The question was at which share of Ga replaced by Al the density of Ga2AsP (P2_1/m) reached 2.963 g/cm³, within 0.090 g/cm³. I answered it with calculations using PET-OMAD-S in UPET 0.3.1. Only the settings 0, 25, 62.5, 75 and 100 % were available for runs, so I could not check anything in between.

The starting point was 0 %, and the run there gave 4.725 g/cm³.

The result from the first run, made at an end setting, was too high. Because no setting existed past that end, the search could only continue in one direction, and 62.5 % gave 3.619 g/cm³.

A linear estimate from the previous two points gave about 100 %. I ran the nearest available setting, 100 %, which gave 2.967 g/cm³.

That was within the tolerance of the target, so the search stopped there.